The aim of this part of the work was to locate the biaxial strain in the (11-20) plane for which the band gap of YZn3As2P (P-6m2) equals 0.578 eV within a tolerance of 0.010 eV. The calculations were carried out with LDA in SIESTA. Since runs are possible only at 0, +0.75, +1.5 and +2.25 %, the answer is restricted to these values.

An initial calculation at 0 % yields 0.663 eV. With the first run at the edge of the range giving too high a value, the search could continue in one direction only, and the run at +1.5 % then gave 0.532 eV. The straight line defined by the last two results crosses the target at approximately +0.97 %, so the next run was made at +0.75 %, the nearest available setting. It yields 0.603 eV. The search closed without success. Of the two adjacent settings +0.75 % and +1.5 %, whose results enclose the target of 0.578 eV, +0.75 % comes nearer with 0.603 eV, but still lies outside the tolerance, as does the other. Interpolating linearly between them gives about +1.01 % for the target.

The following table reports each of these runs in turn, following the order in which they were performed.

```
strain (%)  band gap (eV)
0                   0.663
1.5                 0.532
0.75                0.603
```